The aim is to find, among 9 crystals that contain niobium, one with a density of 6.6 g/cm³ to within 0.3 g/cm³. Candidates are calculated one after another using AM05 in SIESTA. Each candidate's mean atomic mass, known beforehand, is given in the following table.

| candidate | structure | mean atomic mass (u) |
|---|---|---|
| HfTi2NbN4 | P2/m | 52.89 |
| NbMoSiC | Pmm2 | 57.24 |
| NbAs2 | C2/m | 80.92 |
| NaLiNb2O6 | R3 | 31.17 |
| Ta4NbC5 | R-3m | 87.68 |
| TaNb2W5 | I4/mmm | 160.75 |
| HfTa2NbV2C4 | Pm | 78.32 |
| Ba2TiNbO6 | P4/mmm | 51.14 |
| ZrHfTi2Nb2N6 | P3m1 | 52.94 |

Among crystals that contain niobium, a higher mean atomic mass has mostly gone with a higher density in earlier results. The choice of candidate follows this.

Calculation begins with NbMoSiC, which gives 7.4 g/cm³. Since the result exceeds the target, the next candidate is Ba2TiNbO6, with a lower mean atomic mass of 51.14 u. Its result is 6.4 g/cm³. Since its value falls within the tolerance, this crystal is the one sought.